Adjusting biaxial strain in the (001) plane to reach a target maximum zone-centre phonon frequency without LO shift in TiO2 (P4_2/mnm)

The aim is to find the biaxial strain in the (001) plane at which the maximum zone-centre phonon frequency without LO shift of TiO2 (P4_2/mnm) reaches 795.8 cm⁻¹, within 3.0 cm⁻¹, using r2SCAN calculations in VASP. At present, the calculations can be carried out at -1.5, -0.75, 0, +0.75 and +1.5 % only.

The search begins at 0 %, which gives 810.7 cm⁻¹.
Next comes -0.75 %, because the value is too high and one run alone does not tell which way to go. This gives 824.8 cm⁻¹.
Using a straight line through the two latest results gives about +0.79 %, and the run at +0.75 %, the nearest setting, gives 796.7 cm⁻¹.
Here the result falls within the tolerance around the target 795.8 cm⁻¹, and the search ends.